### Target lattice parameter c for Mg (hcp): search over pressure

The question for Mg (hcp) is which pressure gives a lattice parameter c of 5.1314 Å within 0.0040 Å. Runs with LAK in VASP 6.6.1 settle it. Runs are possible only at 0, 0.5, 1 and 2 GPa, so the answer is limited to these settings.

A first run at 0 GPa yields 5.1510 Å.

The current result is too high, and pressure usually shortens the lattice parameters. The search accordingly continues with 1 GPa and obtains 5.1111 Å.

A linear estimate from the last two runs puts the target near 0.49 GPa. We run at 0.5 GPa, the closest available setting, and obtain 5.1307 Å.

The result is close enough to 5.1314 Å, and no further runs are needed.